Screening point defects in crystals that contain oxygen by change in volume per atom

The search covers 16 point defects in crystals that contain oxygen and seeks a change in volume per atom of 3.1 %, within 0.4 %. Each step is one LAK calculation in VASP. Known distances to the site's neighbours of the candidates, from earlier calculations:

| candidate | crystal structure | defect | mean distance to neighbours (Å) |
|---|---|---|---|
| Ir3WO8 | Immm | Bi-doped, cell of 24 atoms | 2.2456 |
| IrO2 | rutile | 12.5% C | 1.9415 |
| SrCuO2 | P4/mmm | 25% Al | 1.8379 |
| In2CdO4 | spinel | 25% Mg | 2.1314 |
| BaReO3 | cubic perovskite | 25% Bi | 2.2629 |
| Ba2HfRuO6 | Fm-3m | 16.7% N | 2.0933 |
| Ba2LaTaCu2O8 | P4/mmm | In-doped, cell of 28 atoms | 2.1025 |
| BaSrTi2O6 | I4mm | Sb-doped, cell of 30 atoms | 1.9863 |
| Ti2O3 | R-3c | 25% Zr | 2.1645 |
| CdO | rock salt | 25% In | 2.4116 |
| Sc2O3 | R-3c | 25% Sn | 2.2691 |
| ZnO | rock salt | 12.5% Y | 2.2719 |
| LiNbO2 | P6_3/mmc | 25% Se | 2.6462 |
| KLaTi2O6 | P4/mmm | 16.7% N | 2.0612 |
| NaLiNb2O6 | R3 | Mg-doped, cell of 40 atoms | 2.1264 |
| MgAl2O4 | R3m | F-doped, cell of 28 atoms | 2.0718 |

For point defects in crystals that contain oxygen, a larger distance to the site's neighbours has mostly gone with a larger change in volume per atom in earlier results, and the choice follows this.

First candidate: LiNbO2 with 25% Se, with 20.2 %.

The value exceeds the target, so the choice moves to a smaller distance to the site's neighbours. KLaTi2O6 with 16.7% N (2.0612 Å) gives 1.9 %.

The last two results give a linear estimate of about 2.0996 Å for the distance to the site's neighbours. Among the rest, In-doped Ba2LaTaCu2O8 (2.1025 Å) is nearest. It gives 3.1 %.

This matches the target of 3.1 %, so this crystal is the one sought. The search ends after three runs.